Among 11 films with (110) faces that contain cadmium, the search looks for a work function of 3.82 eV, within 0.05 eV. Each candidate receives its own calculation with PBE in VASP. Each candidate already has a calculated mean nearest-neighbour distance from earlier work, listed here:

```
candidate,crystal structure,film,mean nearest-neighbour distance (Å)
MgCd(110),–,"8 Å, Cd at the surface",2.980
NaTl3Cd2(110),–,"8 Å, Cd at the surface",3.288
Na3Y3InCd2Ag3(110),–,"8 Å, Cd at the surface",3.090
Sc3Cd2Ag5(110),–,"12 Å, Cd at the surface",2.917
CdAg2(110),Immm,9.8 Å,2.954
Cd2Ni3Sn2(110),C2/m,7.7 Å,2.554
Mg3Cd2Pb(110),–,"8 Å, Pb at the surface",2.992
CaMg3Cd2(110),–,"8 Å, Ca at the surface",2.967
CdAuSb(110),half-Heusler,11.8 Å,2.843
CdO(110),rock salt,11.8 Å,2.332
Mg3ScCd2(110),–,"8 Å, Sc at the surface",3.000
```

Earlier results for films with (110) faces that contain cadmium show that those with a larger mean nearest-neighbour distance mostly have a smaller work function. This guides the choice of candidates.

The first result, for CdAuSb(110), is 4.47 eV.

The result exceeds the target. The search moves to a larger mean nearest-neighbour distance and takes Mg3ScCd2(110) (3.000 Å), which gives 3.43 eV.

The last two results, joined by a straight line, point to a mean nearest-neighbour distance of about 2.941 Å. CdAg2(110) (2.954 Å) lies nearest and gives 4.38 eV.

Too high. A candidate with a larger mean nearest-neighbour distance follows, namely Mg3Cd2Pb(110) at 2.992 Å, and yields 3.86 eV.

With this match, the search concludes after four runs.